I want to find which of 10 crystals of space group Fm-3m has a longitudinal speed of sound of 6.177 km/s, within 0.200 km/s. I calculate the longitudinal speed of sound for one candidate at a time with PBEsol in the unnamed code. Listing the mean nearest-neighbour distance of each candidate, taken from calculations done before:

| candidate | mean nearest-neighbour distance (Å) |
|---|---|
| MnFe3 | 2.4068 |
| K2WCl6 | 2.5937 |
| SrNb2PbO6 | 2.1812 |
| Rb2WCl6 | 2.6101 |
| KBaTa2O6 | 2.1812 |
| Ni7Pd | 2.4956 |
| Cs2SnF6 | 2.2639 |
| MgMnF6 | 1.8235 |
| K6MnCl8 | 2.8287 |
| Cs2WCl6 | 2.6364 |

Previous results for crystals of space group Fm-3m link a larger mean nearest-neighbour distance with a lower longitudinal speed of sound in most cases, and I choose the next candidate with that in mind.

I started with MnFe3 and got 6.668 km/s. That is too high, so next is a crystal with a larger mean nearest-neighbour distance: Ni7Pd, at 2.4956 Å. It gives 6.033 km/s. This is within tolerance, so the search ends here after two runs.